## Finding the strain along [001] under uniaxial stress that gives HfTiNb2N4 (P2/m) the wanted transverse strain

Question: at which strain along [001] under uniaxial stress does HfTiNb2N4 (P2/m) reach a transverse strain of -0.31 %, to within 0.03 %? The answer comes from PBEsol calculations run in VASP. The available runs cover -1, -0.5, +0.5 and +1 %, and nothing in between or beyond.

The first run, at -0.5 %, gives 0.15 %. The value so far is too high. Since a crystal that is stretched in one direction usually shrinks across it, the next setting to try is +0.5 %, which gives -0.15 %.

From the last two runs, a linear estimate gives roughly +1.03 %. The next run is at +1 %, the nearest available, and gives -0.30 %. It is within the tolerance, so the search is done after three runs.